### The share of Te replaced by Se at which Bi2Sb2Te5S (Pm) reaches a target density

To find the share of Te replaced by Se for which the density of Bi2Sb2Te5S (Pm) is 6.83 g/cm³ (within 0.01 g/cm³), I ran a series of PBE+D3(BJ) calculations in VASP 6.6.1. Only 0, 40, 60, 80 and 100 % can be used as settings.

Starting at 100 %, I obtain 6.74 g/cm³. The value from the first run, taken at an end of the range, was too low. The settings left to try all lie on the same side of it. Of these, 80 % is next, with a result of 6.79 g/cm³. A linear estimate from the last two points gives about 64 %, so I chose the nearest available setting, 60 %. This yields 6.85 g/cm³. No available setting meets the tolerance. The target of 6.83 g/cm³ lies between the results for 60 % and 80 %, which are neighbouring settings, but neither is close enough. The closer of the two is 60 %, with 6.85 g/cm³. A straight line between the two results reaches the target at about 67 %.